The aim was to identify the share of Si replaced by Pb at which Si3Ge4Sn (Amm2) has a lattice parameter a of 4.298 Å, within 0.020 Å. To this end, PET-MAD-S 1.6 calculations were carried out with UPET. Runs can be performed only at the settings 0, 33.3, 66.7 and 100 %, and no intermediate values are accessible.

A value of 4.466 Å resulted from the initial run at 100 %. The first run sat at the edge of the available settings and exceeded the target. The search therefore moved inward to 33.3 %, where the result was 4.162 Å. A linear estimate from the previous two runs suggests 63 %. Accordingly, 66.7 % was chosen as the nearest available setting, yielding 4.303 Å. The target of 4.298 Å is thus met within the tolerance, and the search was concluded after three runs.